# A screen of crystals that contain iridium for a chosen formation energy

We search 10 crystals that contain iridium for one with a formation energy of -0.53 eV/atom to within 0.03 eV/atom. Candidates are calculated one after another using r2SCAN in GPAW. Values of the mean nearest-neighbour distance are already available for all candidates from earlier calculations and are summarized in the following table.

```
candidate         mean nearest-neighbour distance (Å)
CoCuRhIr (P3m1)                                  2.58
HfTlIrRu (F-43m)                                 2.81
Al8Cu3Ir (C222)                                  2.53
NiIr3Si3Ge (Pm)                                  2.40
CuIr (WC type)                                   2.65
NiPtIr2Si4 (Pm)                                  2.38
IrRe3 (I4/mmm)                                   2.74
IrRu5WMo (Amm2)                                  2.68
NiIrSi2 (Pmn2_1)                                 2.35
TiCo2Ir (P4/mmm)                                 2.59
```

In crystals that contain iridium, as earlier results show, those with a larger mean nearest-neighbour distance mostly also have a higher formation energy. The search is directed accordingly. We start with CuIr, which gives 0.13 eV/atom. The result lies above the target. Moving to a smaller mean nearest-neighbour distance, we calculate NiIrSi2 (mean nearest-neighbour distance 2.35 Å) and find -0.63 eV/atom. A straight line through the last two results puts the target at a mean nearest-neighbour distance of about 2.39 Å. Of the crystals left, NiIr3Si3Ge comes nearest, with 2.40 Å, and gives -0.58 eV/atom. Since the result is too low, the next candidate should have a larger mean nearest-neighbour distance. We choose CoCuRhIr, with 2.58 Å, and obtain 0.02 eV/atom. The value exceeds the target, so we turn to a smaller mean nearest-neighbour distance and calculate Al8Cu3Ir (2.53 Å), which yields -0.30 eV/atom. The search ends here without a match for the target of -0.53 eV/atom. The results obtained so far, read alongside the guiding rule, indicate that the wanted crystal should have a mean nearest-neighbour distance between 2.40 Å and 2.53 Å. No candidate that remains untried has a mean nearest-neighbour distance in this interval. Of the crystals computed, NiIr3Si3Ge came closest, with a value of -0.58 eV/atom.